The volume per atom of Cd2HgTe2S (Imm2) as a function of strain along [001] under uniaxial stress

The search concerns Cd2HgTe2S (Imm2) and asks which strain along [001] under uniaxial stress brings its volume per atom to 30.282 Å³, within 0.010 Å³. The answer is obtained from LDA calculations in CP2K. Calculations are available only at -1.6, -0.8, 0, +0.8 and +1.6 %.

Starting at 0 %, the calculation gives 30.384 Å³. Because stretching a crystal usually gives it more volume, a value that is too high points to -1.6 % as the next setting. This run gives 30.287 Å³. This lies within the tolerance, and no further runs are required.